**Finding a wanted band gap among crystals of space group Cm**

Find one of 17 crystals of space group Cm whose band gap is 2.654 eV, within 0.200 eV. You compute the candidates one after another using WC in SIESTA.

For each candidate you already know the mean atomic mass, as listed here.

```
candidate	mean atomic mass (u)
ScAlIn2N4	45
Sc4AlGa2InN8	36
MgZnSiO4	26
Si5Ge6Sn	58
MgIn2As	82
Hg7Te5SeS	154
In6SbAs5	99
Sc2AlGaO6	28
KMg2ScF8	24
Zr2HfTiO8	45
Mg4In8Sb3As	91
AlGaIn2O6	42
Mg3CdSe4	63
Al4In2As3N3	50
AlGa7As5P3	61
ZrHfTi4N6	45
GaCd2CuSe4	84
```

For crystals of space group Cm, previous calculations show that mean atomic mass and band gap mostly move in opposite directions. A higher mean atomic mass thus points to a smaller band gap, and we choose accordingly. For AlGa7As5P3, the first candidate, you obtain 0.873 eV. Too low, so you choose MgZnSiO4, whose mean atomic mass is lower at 26 u. The calculation gives 2.584 eV. The value is close enough to 2.654 eV, so this crystal is the answer.